# Selecting among crystals that contain arsenic by maximum zone-centre phonon frequency without LO shift

The aim is to find, among 12 crystals that contain arsenic, one whose maximum zone-centre phonon frequency without LO shift equals 927 cm⁻¹ within 20 cm⁻¹. Candidates are calculated one at a time with PET-OMat-S, using UPET 0.3.1.

The candidates and their known mean atomic mass are as follows.

```
candidate,structure,mean atomic mass (u)
Ga3In4AsN6,R3m,59
ZnSnAs2,I-42d,83
Ga2BSb2As,Imm2,78
Al7As5P2,R3m,45
AlSbAs2,Pmn2_1,75
SrMg2AsP,P3m1,48
BaNiCuAs2,I-4m2,82
ZnSiAsP,Cc,50
Mg4PbAs2P2,P4/mmm,57
In4As3P,P3m1,89
B3AsPN,P3m1,25
AlIn2AsP2,P3m1,66
```

The choice of candidates follows a trend from earlier results for crystals that contain arsenic: a higher mean atomic mass mostly comes with a lower maximum zone-centre phonon frequency without LO shift.

AlSbAs2 is calculated first and gives a maximum zone-centre phonon frequency without LO shift of 367 cm⁻¹. To raise the result, we select B3AsPN, with a lower mean atomic mass of 25 u. Its value is 937 cm⁻¹. It is the crystal that was looked for, and the search ends here.